### Adjustment of the mean nearest-neighbour distance of W3TeS5 (single layer) by variation of the biaxial strain in its plane

It is to be determined at which biaxial strain in its plane a mean nearest-neighbour distance of 2.4254 Å ± 0.0006 Å is obtained for W3TeS5 (single layer). PBEsol calculations are run in GPAW 26.7.0 for this. Runs can be performed at the following settings only: -0.75, 0, +0.75 and +1.5 %.

At 0 %, a value of 2.4295 Å is found in the first run.

It is known that stretching a crystal usually moves its atoms apart. With the current value too high, the search was therefore moved to -0.75 %, which gave 2.4256 Å. The target of 2.4254 Å is reached within the tolerance. No further settings were tried.